At what strain along [001] under uniaxial stress does the mean nearest-neighbour distance of CoNi3Si8 (Cmmm) come to 2.3215 Å, within a tolerance of 0.0004 Å? This is settled by calculations at the PBE level in VASP. Calculations are, however, available only at -3, -1.5, 0, +1.5 and +3 %, so the answer must be drawn from these settings alone.

The calculation at +1.5 % returns 2.3255 Å. Because stretching a crystal usually moves its atoms apart, a value that is too high indicates which side of the range to explore. The next run, at 0 %, yields 2.3231 Å. On a linear estimate, the target should be met at approximately -1.0 %. The closest setting on offer is -1.5 %, and there the result is 2.3214 Å. With the target met to within the tolerance, nothing further is required.